Among 11 crystals of space group I-4m2, I searched for a minimum direct gap of 2.83 eV within 0.10 eV, running r2SCAN in VASP 6.6.1 for one candidate at a time. The table lists the candidates and their mean atomic mass, which is known in advance.

| candidate | mean atomic mass (u) |
|---|---|
| Al2GaSbAs2 | 65.88 |
| Ga2BSbAs2 | 70.31 |
| Al2GaP3 | 36.10 |
| Lu2ScInN4 | 70.72 |
| Pb4TeSeS2 | 137.44 |
| AlGa2N3 | 34.74 |
| Ga2BAsP2 | 47.85 |
| Sc2SnTe4 | 102.72 |
| Si2C3 | 18.44 |
| Cd2HgS3 | 86.93 |
| YTaSiGeO8 | 41.55 |

The choice is guided by earlier results for crystals of space group I-4m2, where a higher mean atomic mass mostly came with a smaller minimum direct gap.

Starting with Ga2BAsP2, the minimum direct gap comes out as 0.73 eV.

The result is too low. AlGa2N3, whose mean atomic mass is 34.74 u and so lower, gives 2.90 eV.

The answer is AlGa2N3, with 2.90 eV against a target of 2.83 eV, after two runs.